Finding a target minimum direct gap among crystals of space group Cc that contain selenium

The goal is a minimum direct gap of 1.2 eV, within 0.1 eV. The candidates are 9 crystals of space group Cc that contain selenium. We calculate them one after the other with r2SCAN, using the unnamed plane-wave code. The mean atomic mass of each candidate is already known. It is listed below.

| candidate | mean atomic mass (u) |
|---|---|
| BeCd2Se3 | 78.46 |
| MgCd2Se3 | 81.01 |
| ZnCd2Se3 | 87.85 |
| Ca2MgSe3 | 56.90 |
| Cu2SiSe3 | 65.35 |
| Mg2CdSe3 | 66.32 |
| Al2TeSeS | 58.52 |
| Ga2TeSeS | 75.62 |
| Sb2TeSeS | 96.43 |

We use a trend from earlier results. In crystals of space group Cc that contain selenium, a higher mean atomic mass usually comes with a smaller minimum direct gap. First we calculate Mg2CdSe3. Its minimum direct gap is 2.5 eV. The value is above the target. So the next crystal should have a higher mean atomic mass. ZnCd2Se3 has 87.85 u, and it gives 1.2 eV. So this crystal is the one we wanted. We stop.